In this section, the biaxial strain in the (100) plane was sought at which the minimum direct gap of ZrSnPb2O6 (Amm2) reached 2.776 eV to within 0.020 eV. The runs were made with PBEsol in VASP 6.6.1. Calculations could be performed at -3, -2, -1 and 0 %, and at these settings alone.

A first run was made at 0 %. It gave 2.321 eV. The opening run sat at the limit of the available settings and fell short of the target. With every remaining setting lying on one side, -2 % followed and gave 2.614 eV.

The last two runs, joined by a straight line, pointed to about -3.1 %. The next run was therefore made at -3 %, the nearest setting available, and gave 2.778 eV. This lay within the tolerance of the target, and the search ended there after three runs.